# Effect of thickness of a film with (110) faces on the mean nearest-neighbour distance of ZrPtSi (half-Heusler)

Goal: find the thickness of a film with (110) faces at which ZrPtSi (half-Heusler) has a mean nearest-neighbour distance of 2.461 Å, within 0.004 Å. We use PET-OMAD-S calculations in UPET. The data set covers 4.3, 6.5, 8.7 and 10.8 Å and no other settings.

The search begins at 10.8 Å, with a result of 2.547 Å. The first run used a setting at one end of the range. Its result was too high. Only settings on one side are left. The next run uses 6.5 Å and gives 2.518 Å. Still short of the target. We continue in the same direction to 4.3 Å, which gives 2.460 Å. That is within the tolerance. In total the search took three runs.